**Tuning the volume per atom of Li4GaBSb2 (R-3m) by pressure**

I want to find the pressure at which Li4GaBSb2 (R-3m) has a volume per atom of 17.25 Å³, within 0.09 Å³. For this, I run PET-MAD-S 1.6 calculations in UPET. My calculations are restricted to the settings 0, 1.5, 3 and 6 GPa, so I cannot evaluate any value in between.

Run 1 is at 6 GPa. It gives 15.30 Å³. The result so far is too low. Since pressure lowers the volume per atom, I move to 1.5 GPa, which gives 16.62 Å³.

Drawing a straight line through the last two runs puts the target at roughly −0.6 GPa. I take 0 GPa, the nearest available, and get 17.19 Å³. The run at 0 GPa, with 17.19 Å³, meets the target of 17.25 Å³. The search is finished after three runs.